Finding a crystal with a chosen elastic constant C44 among crystals of two elements

LDA calculations in GPAW, one candidate at a time, are used to find which of 14 crystals of two elements has an elastic constant C44 of 78 GPa to within 9 GPa.

Each candidate's volume per atom is already known from earlier calculations, as listed below.

```
candidate    structure  volume per atom (Å³)
Si7Ge            P-43m                20.033
Mg3Ni       Cu3Au type                16.430
AlAs       zinc blende                22.381
Ge3C             P-4m2                16.511
TaB2            P6/mmm                 8.838
Li3As         P6_3/mmc                15.166
MgTe          wurtzite                32.261
BAs              P-6m2                17.619
GaN          rock salt                 9.318
ZrO2          fluorite                10.460
Li2Y       cubic Laves                21.928
NbW3            P4/mmm                15.691
GaAg         CsCl type                16.208
YZn          CsCl type                20.909
```

The choice of candidates follows a trend seen earlier for crystals of two elements. Those with a larger volume per atom mostly have a lower elastic constant C44.

The search starts at NbW3, which gives an elastic constant C44 of 118 GPa.

The result is too high. Moving to a larger volume per atom, Si7Ge at 20.033 Å³ gives 74 GPa.

The result is close enough to 78 GPa, and the search ends with this crystal.